I ran PET-OMat-S in UPET to find the share of Ge replaced by C at which Ge (diamond) reaches a Young's modulus of 504.87 GPa. The tolerance was 50.00 GPa. The settings available to me are 0, 12.5, 50, 75 and 100 %, and nothing in between.

Starting at 100 %, I got 1066.40 GPa. Since the first run already used a setting at the end of the range, there was nowhere to go but back. Its value had been too high. I moved to 75 %. That run gives 485.91 GPa. At 75 % I get 485.91 GPa, which is within tolerance. That ends the search after two runs.